The question is which of 8 crystals that contain oxygen has a minimum direct gap of 1.56 eV, within 0.10 eV. The minimum direct gap is calculated with WC in ABINIT 10.8.3, one candidate at a time.

The candidates and their known mean atomic masses are as follows.

```
candidate	mean atomic mass (u)
TiSnO3 (P4mm)	42.9
KO (P4_2/mnm)	27.5
SnO2 (Fd-3m)	50.2
AlBiO3 (cubic perovskite)	56.8
SiO2 (P3_221)	20.0
SnO2 (P3_121)	50.2
WO3 (ReO3 type)	58.0
TiGeO4 (F-43m)	30.7
```

Earlier results for crystals that contain oxygen point to a rule that holds for most of them: a higher mean atomic mass goes with a smaller minimum direct gap. The candidates were picked on that basis.

The first candidate is SnO2 (P3_121), with a minimum direct gap of 1.83 eV. That is too high, so the next candidate has a higher mean atomic mass: AlBiO3, at 56.8 u. It gives 1.93 eV. Against the rule of thumb, AlBiO3 moved the value away from the target. The mean atomic mass evidently does not decide alone. I continued from there. Since the value is too high, the next choice is WO3, whose mean atomic mass is higher at 58.0 u. The result is 1.58 eV. This crystal is the one being sought, so the search ends after three runs.